## Finding the biaxial strain in the (001) plane at which TiSi2O6 (C222) reaches a target mean nearest-neighbour distance

The task is to bring the mean nearest-neighbour distance of TiSi2O6 (C222) to 1.663 Å, within 0.001 Å, by changing the biaxial strain in the (001) plane. Each run is a PBE calculation in GPAW. Only a fixed set of settings can be used. These are 0, +1, +2 and +3 %.

We start at 0 %. The result is 1.658 Å. So far the result is too low. Because stretching a crystal usually moves its atoms apart, the next setting is +1 %. It gives 1.661 Å.

A straight line through the last two runs reaches the target at about +1.7 %. The nearest available setting is +2 %. It gives 1.663 Å. It is within the tolerance. So three runs were enough to reach the target.